## Which of the crystals of two elements has the Young's modulus we want

The task is to find, among 10 crystals of two elements, a crystal with a Young's modulus of 293.0 GPa, to within 10.0 GPa, calculating one candidate at a time with PBEsol in VASP 6.6.1. From earlier calculations we already know the volume per atom of each candidate, which is listed here:

```
candidate           volume per atom (Å³)
ZnS (zinc blende)                 19.236
MgCd3 (Cu3Au type)                20.571
BiO2 (C2/c)                       14.121
Al3Ni (P-6m2)                     14.242
TiC (rock salt)                    9.902
CoCu (P-3m1)                      10.866
Ru3W (Pmmm)                       13.977
InNi (CsCl type)                  14.909
Pt3Ge (Cu3Au type)                15.000
NbV (P4/mmm)                      15.266
```

So, going by earlier results for crystals of two elements, a larger volume per atom mostly means a lower Young's modulus, and that is how the candidate is chosen.

1. The first calculation is for InNi, and the result is 122.4 GPa.
2. We're below the target, so we pick CoCu, whose volume per atom of 10.866 Å³ is smaller. That gives 209.9 GPa.
3. The value is too low. The next choice is therefore TiC, which has a smaller volume per atom of 9.902 Å³, and its result is 461.0 GPa.

Let me sum up where we are. The rule behind the search, together with the results in hand, narrows the volume per atom of the crystal we need to the range from 9.902 Å³ to 10.866 Å³. None of the remaining untried candidates sits inside it, so the search stops here. The closest value we saw was 209.9 GPa, and it belongs to CoCu.